This section traces a search for the strain along [0001] under uniaxial stress at which the volume per atom of TiZnO3 (R-3) equals 10.30 Å³, within 0.01 Å³, based on r2SCAN calculations performed in the unnamed plane-wave code. Calculations are available only at the following settings: 0, +0.75, +1.5 and +2.25 %.

The search opens with a run at +2.25 %, which gives 10.43 Å³.

The current value is too high, and the physics offers a clear guide here: stretching a crystal usually gives it more volume. Following this, the search turns to +0.75 %, where the value is 10.34 Å³.

A linear estimate from the last two results places the target near +0.08 %. We therefore run at 0 %, the closest available setting, and obtain 10.30 Å³.

This meets the target of 10.30 Å³ within the tolerance, which concludes the search after three runs.

Taken together, the runs described above are shown in the table that follows, in the order they were completed.

```
strain (%)  volume per atom (Å³)
2.25                       10.43
0.75                       10.34
0                          10.30
```